# Which of the crystals of space group I-42m has the wanted formation energy

Among 10 crystals of space group I-42m, one is sought whose formation energy lies within 0.10 eV/atom of -2.61 eV/atom. Candidates are calculated one after the other, using MACE-MPA-0 in MACE 0.3.16.

Below is the mean nearest-neighbour distance for every candidate. These values were calculated earlier.

| candidate | mean nearest-neighbour distance (Å) |
|---|---|
| Zr2TiSnO8 | 2.007 |
| ZrGe3O8 | 1.845 |
| ScTi2AgO6 | 2.045 |
| Ba6SiGeO10 | 2.165 |
| Zr3HfS8 | 2.540 |
| In2CdGeAs4 | 2.560 |
| Zr2GeSnO8 | 1.973 |
| Zn3CdO4 | 2.033 |
| Cu2HgSiTe4 | 2.628 |
| Mn2InAgTe4 | 2.777 |

The choice is guided by earlier results for crystals of space group I-42m. In these, a larger mean nearest-neighbour distance mostly comes with a higher formation energy.

The first run is for Zr2TiSnO8. Its formation energy is -2.92 eV/atom. The result is below the target. The next candidate should have a larger mean nearest-neighbour distance. ScTi2AgO6, at 2.045 Å, gives -2.70 eV/atom. The crystal meets the target. No further candidates are needed.